The aim here is to find the biaxial strain in the (001) plane for which FeNi (P4/mmm) has a Fermi velocity of 5.17 ×10⁵ m/s, to within 0.04 ×10⁵ m/s. Calculations were carried out with VASP 6.6.1 at the rSCAN level. Runs are available at -1, 0, +1 and +2 % and at no other settings.

Starting at 0 %, we obtain 5.31 ×10⁵ m/s. This is too high, and since a single run does not indicate which direction to take, a second run was performed at −1 %. It gives 5.47 ×10⁵ m/s.

A linear estimate based on the last two points places the target near +0.9 %. We therefore ran at +1 %, the closest setting available, and obtained 5.09 ×10⁵ m/s. Neither 0 % nor +1 %, which are neighbours among the available settings, gives a result within the tolerance, although the target of 5.17 ×10⁵ m/s lies between the two. The closer is +1 %, at 5.09 ×10⁵ m/s. A straight-line estimate between the two results places the target at approximately +0.6 %.